This search targets a Young's modulus of 221.8 GPa (within 9.0 GPa) for Mo (bcc) by varying the share of Mo replaced by Nb. All runs use PET-OMAD-S in UPET. I could only run calculations at 0, 25, 50, 75 and 100 %, so the answer is restricted to these settings.

The initial run at 0 % gives a value of 247.5 GPa. I began at an extreme of the setting range and obtained a value above the target. That left settings on one side only, and I continued with 25 %, which yielded 219.6 GPa. The result agrees with 221.8 GPa within the tolerance, which concluded the search. In total I made two runs. Interpolated between the runs, the exact value of 221.8 GPa lies at about 23.0 %.